Calculations with r2SCAN+rVV10 in the unnamed plane-wave code search 14 films that contain oxygen for an ionisation energy of 5.82 eV, within 0.10 eV, one candidate at a time.

Earlier calculations give the mean nearest-neighbour distance of each candidate, as the table below lists.

| candidate | crystal structure | film | mean nearest-neighbour distance (Å) |
|---|---|---|---|
| NbVO5(010) | Cm | 9.2 Å | 1.7358 |
| BaMoO4(001) | I4_1/a | 6.3 Å | 1.9226 |
| YVO4(101) | I4_1/a | 13.7 Å | 1.8036 |
| Mn2As2O7(110) | C2/m | 5.2 Å | 1.7533 |
| Ba3Lu2O6(101) | I4/mmm | 8.4 Å | 2.2436 |
| LiNbO3(11-20) | R3c | 7.7 Å | 1.8735 |
| BeO(101) | P4_2/mnm | 11.6 Å | 1.5705 |
| NaCoO2(11-20) | R-3m | 5.8 Å | 1.9545 |
| Ti3Pb2O8(110) | C2/m | 5.3 Å | 1.9198 |
| ScInO3(0001) | R-3 | 9.5 Å | 2.0562 |
| MgZnO2(010) | Pmc2_1 | 5.6 Å | 1.8856 |
| Ba2YNbO6(110) | Fm-3m | 9.0 Å | 2.1492 |
| NbAlO4(010) | Pbcn | 16.9 Å | 1.8453 |
| MgO(110) | rock salt | 11.9 Å | 2.0442 |

Earlier results for films that contain oxygen show that those with a larger mean nearest-neighbour distance mostly have a lower ionisation energy, and this guides the choice of the next candidate.

First in line is Ba2YNbO6(110), with a calculated ionisation energy of 5.52 eV. To raise the result, the next candidate is MgO(110), whose mean nearest-neighbour distance of 2.0442 Å is smaller. It gives 4.86 eV. Contrary to the rule of thumb, MgO(110) takes the result further from the target. The mean nearest-neighbour distance evidently does not decide everything, and we continue. To raise the result, the next candidate is Ti3Pb2O8(110), whose mean nearest-neighbour distance of 1.9198 Å is smaller. It gives 5.84 eV. With this result, the search has found the crystal it looks for.